We wanted to find the pressure at which MgGe2SnO4 (I4mm) had a lattice parameter a of 3.7102 Å, give or take 0.0010 Å. For that we ran rev-vdW-DF2 in VASP 6.6.1. Only the settings 0, 0.5, 1, 1.5 and 2 GPa are admissible for the calculations.

We opened with a run at 0 GPa. It returned 3.7308 Å. Since pressure usually shortens the lattice parameters, and our value was too high, we went to 0.5 GPa next. It came out at 3.7238 Å. The linear estimate from the last two runs put the target at about 1.47 GPa, so we went to 1.5 GPa, the nearest available setting. That gave 3.7107 Å. This was close enough to 3.7102 Å, so no further runs were needed.